The question addressed was at which biaxial strain in the (0001) plane the strain normal to the plane of Li2ZrN2 (P-3m1) attains 0.43 %, within 0.09 %. It was answered by LDA calculations performed with VASP 6.6.1. For this search, computations are limited to the settings -1.6, -0.8, +0.8 and +1.6 %.

The first run, at +0.8 %, gave -0.45 %. A value that is too low has been obtained up to this point. Since a crystal that is stretched in a plane usually gets thinner across it, the setting -0.8 % is selected next, and the result is 0.46 %. The tolerance is met, and the search is concluded with two runs in total.